Which of 9 crystals that contain bromine has a maximum zone-centre phonon frequency without LO shift of 100.58 cm⁻¹, within 20.00 cm⁻¹? To find out, the maximum zone-centre phonon frequency without LO shift is calculated with PBEsol in VASP 6.6.1 for one candidate at a time. The table that follows lists the volume per atom of each candidate, taken from earlier calculations.

| candidate | structure | volume per atom (Å³) |
|---|---|---|
| CaBr2 | Pnnm | 31.939 |
| Cu2AsBr | P3m1 | 19.670 |
| Cs3BrCl2 | Immm | 42.924 |
| Rb3BrO | Pm-3m | 32.401 |
| Na2IBrO6 | Cm | 21.006 |
| LiBrF6 | R-3 | 15.150 |
| CuAgBrCl | P3m1 | 23.331 |
| MnInBr3 | R3m | 28.913 |
| Li6Br3N | Fm-3m | 17.511 |

Among crystals that contain bromine, a larger volume per atom has mostly gone together with a lower maximum zone-centre phonon frequency without LO shift in earlier results, and the search makes use of this.

The search starts with CuAgBrCl. Its maximum zone-centre phonon frequency without LO shift is 235.34 cm⁻¹.

With the last value too high, MnInBr3 is taken next, as its volume per atom (28.913 Å³) is larger. The calculation yields 164.38 cm⁻¹.

The linear estimate from the last two results is a volume per atom of about 33.932 Å³. Closest to this among those left is Rb3BrO at 32.401 Å³, giving 181.83 cm⁻¹.

The result for Rb3BrO moved away from the target, against the rule of thumb, so the volume per atom is evidently not all that counts. The search therefore continues. With the last value too high, Cs3BrCl2 is taken next, as its volume per atom (42.924 Å³) is larger. The calculation yields 114.32 cm⁻¹.

The crystal sought is therefore this one, found within the tolerance of the target after four runs.